Exercise: search 16 crystals that contain gallium for a formation energy of -0.402 eV/atom. The tolerance is 0.030 eV/atom. We calculate one candidate at a time with PBE in VASP 6.6.1. We already have the mean atomic mass for each crystal. It is shown in the table.

| candidate | mean atomic mass (u) |
|---|---|
| ScGa6InN8 (R-3m) | 43 |
| GaBBi4Sb2 (P3m1) | 145 |
| TaGa (P4/mmm) | 125 |
| LuGaGe (Imma) | 106 |
| TbGaNi (Pnma) | 96 |
| Y6AlGaN8 (C2/m) | 46 |
| GaPd3Pb2 (R-3m) | 134 |
| Ga3SbAsP (Imm2) | 73 |
| Sc2AlGa (Cmmm) | 47 |
| GaIn5P6 (Pm) | 69 |
| AlGa2Sb2As (Cm) | 81 |
| Sc4Ga3PN8 (Pm) | 33 |
| Ga2BAs3 (Imm2) | 63 |
| GaAg2 (P-62m) | 95 |
| Al3GaP4 (P-43m) | 34 |
| V3Ga2Ni3N2 (P-4m2) | 50 |

Earlier results for crystals that contain gallium show a trend. Those with a higher mean atomic mass mostly have a higher formation energy. We use this to guide the choice.

A first calculation for GaBBi4Sb2 yields a formation energy of 0.384 eV/atom. This is too high. So we choose a crystal with a lower mean atomic mass: Ga3SbAsP, with 73 u. It gives -0.260 eV/atom. The linear estimate gives a mean atomic mass of 57 u. The best match left is Ga2BAs3, at 63 u. The calculation gives -0.131 eV/atom. The rule of thumb fails for Ga2BAs3. Its result lies further from the target. The mean atomic mass is only a rough guide, and we continue. We are above the target. We therefore move to a lower mean atomic mass. The candidate Al3GaP4 has 34 u and gives -0.576 eV/atom. A linear estimate from the last two results suggests a mean atomic mass of about 45 u. Among those left, Y6AlGaN8 is nearest, at 46 u. Its result is -1.341 eV/atom. With Y6AlGaN8, the search took a step backwards. The mean atomic mass is evidently not the only influence. We keep searching. We are below the target. We therefore move to a higher mean atomic mass. The candidate V3Ga2Ni3N2 has 50 u and gives -0.415 eV/atom. The tolerance is met. We have found the crystal after six runs.